Target: a change in volume per atom of 1.24 %, within 0.08 %. Candidates: 14 niobium-doped crystals that contain carbon. Each is calculated with PBEsol in the unnamed code, one at a time. Earlier calculations provide the distance to the site's neighbours for all candidates. They are listed here.

| candidate | crystal structure | defect | mean distance to neighbours (Å) |
|---|---|---|---|
| Zr5C3N2 | R-3m | Nb-doped, cell of 30 atoms | 2.26 |
| Ti6Ga2C | P4/mmm | Nb-doped, cell of 36 atoms | 2.84 |
| ZrHf2C2 | R-3m | Nb-doped, cell of 35 atoms | 2.31 |
| TiTaC | Imma | Nb-doped, cell of 24 atoms | 2.18 |
| Ti2SnC | P6_3/mmc | Nb-doped, +1.6% biaxial strain in the (0001) plane, cell of 32 atoms | 2.17 |
| TiC | rock salt | Nb-doped, cell of 54 atoms | 2.17 |
| WSi4C5 | R3m | Nb-doped, cell of 40 atoms | 2.13 |
| Ti3CN2 | Immm | Nb-doped, cell of 30 atoms | 2.16 |
| Ti7TaC4 | R3m | Nb-doped, cell of 48 atoms | 2.14 |
| HfTa4C5 | R-3m | Nb-doped, cell of 40 atoms | 2.25 |
| WMo3C4 | Imm2 | Nb-doped, cell of 32 atoms | 2.22 |
| TaSi2C3 | P3m1 | Nb-doped, cell of 48 atoms | 2.06 |
| Mo2C | P-31m | Nb-doped, cell of 27 atoms | 2.14 |
| SiC | zinc blende | Nb-doped, cell of 54 atoms | 2.03 |

The choice is guided by earlier results for niobium-doped crystals that contain carbon. In these, the change in volume per atom is mostly smaller where the distance to the site's neighbours is larger. Nb-doped ZrHf2C2 is calculated first. The change in volume per atom is −1.00 %. This is too low. A crystal with a smaller distance to the site's neighbours is next: Nb-doped SiC, with 2.03 Å. It gives 1.23 %. That is within the tolerance, so this crystal is the one sought. The search took two runs.